### Search over biaxial strain in the (001) plane for a set strain normal to the plane of TaWMo2 (P2/m)

Search for the biaxial strain in the (001) plane that brings the strain normal to the plane of TaWMo2 (P2/m) to -1.78 %, within 0.20 %, using SevenNet-l3i5 calculations in SevenNet 0.13.0. The available settings are -2, -1, +1 and +2 %. No runs are possible between or beyond them.

Run 1, at -1 %, gives 1.22 %.

As the value is too high and a crystal that is stretched in a plane usually gets thinner across it, the search moves to +2 %. This gives -2.26 %.

With the target between the values at -1 % and +2 %, the next run is at +1 %. That gives -1.17 %.

Search ended without a match. The target (-1.78 %) falls between the results for +1 % and +2 %, which are adjacent settings, yet both are outside tolerance. +2 % comes nearest with -2.26 %. Linear interpolation puts the target at roughly +1.6 %.